Which of 14 films with (11-20) faces has an electron affinity of 4.151 eV, within 0.090 eV? We calculate the electron affinity for one candidate at a time, with HSEsol in the unnamed plane-wave code. PBEsol provides the relaxed structures. The calculations here start from them. Earlier work gives us the band gap for all candidates. The table collects them.

| candidate | crystal structure | film | band gap (eV) |
|---|---|---|---|
| Pb5TeSeS3(11-20) | R3m | 4.3 Å | 2.08 |
| Ga4Sb2AsP(11-20) | – | 8 Å, P at the surface | 1.35 |
| Y3AlN4(11-20) | R-3m | 8.3 Å | 1.40 |
| Mg2Zn2CdS5(11-20) | R3m | 5.9 Å | 3.59 |
| MgZn3O4(11-20) | R3m | 6.4 Å | 3.28 |
| Al3InSb3As(11-20) | R3m | 13.0 Å | 0.78 |
| Zn3Hg2S5(11-20) | R3m | 7.8 Å | 2.40 |
| Mg2Zn3S5(11-20) | R3m | 7.7 Å | 3.90 |
| Al4SbAsP2(11-20) | R3m | 4.0 Å | 2.57 |
| Ga2In3As2P3(11-20) | R3m | 8.2 Å | 1.75 |
| GaAlP2(11-20) | R3m | 9.6 Å | 1.56 |
| Mg3ZnO4(11-20) | R-3m | 4.5 Å | 2.10 |
| CuScO2(11-20) | P6_3/mmc | 8.0 Å | 3.41 |
| Ga5As3P2(11-20) | R3m | 7.9 Å | 1.62 |

Earlier results for films with (11-20) faces show that those with a larger band gap mostly have a smaller electron affinity. We use this to guide the choice.

1. Candidate one is MgZn3O4(11-20). The calculation gives 3.550 eV.
2. Below the target. Next comes Zn3Hg2S5(11-20), with a smaller band gap of 2.40 eV. It gives 4.098 eV.

This is the crystal we are looking for, so the search ends.